Search among crystals that contain scandium for a set effective electron mass

This memo tracks a search over 9 crystals that contain scandium. Target effective electron mass: 0.330 mₑ, within 0.020 mₑ. Runs use revPBE in FLEUR, one crystal at a time. Before these calculations, the structures were relaxed with PBE. Band gap for each candidate, known from earlier calculations:

```
candidate,band gap (eV)
Sc3InN4 (C2/m),1.03
Sc3InN4 (Cmmm),0.83
ScAlO3 (R-3c),3.95
YScAlN3 (C2/c),0.64
ScInN2 (R-3m),1.90
ScGaO3 (R32),3.75
ScAlIn2N4 (P2/m),0.78
ScInO3 (R3c),2.78
ScInCu2O4 (P-3m1),0.66
```

Earlier results on crystals that contain scandium are used here. In that group, the effective electron mass is mostly larger where the band gap is larger.

1. Sc3InN4 (C2/m) is calculated first and gives 0.483 mₑ.
2. The result is above target. We move to a smaller band gap and pick ScInCu2O4 (0.66 eV). Result: 0.492 mₑ.
3. For ScInCu2O4 the result moved away from the target. The band gap is a rough guide only. We continue. To bring the value down, the next candidate needs a smaller band gap. That is YScAlN3, with 0.64 eV, which gives 0.324 mₑ.

That matches the target of 0.330 mₑ. This is the crystal sought.